The question is this. At which pressure does the density of Al6CuIr (P-6m2) reach 5.992 g/cm³, within 0.020 g/cm³? We answer it with calculations using PBEsol in ABINIT. Runs can only be made at 0, 2.5, 5 and 7.5 GPa.

The search begins at 5 GPa, and this run gives 5.889 g/cm³. Here the result is too low. Since pressure raises the density, we can tell where to look rather than guess. The next run uses 7.5 GPa, and it yields 5.987 g/cm³. That value is near enough to the target, so we stop after two runs.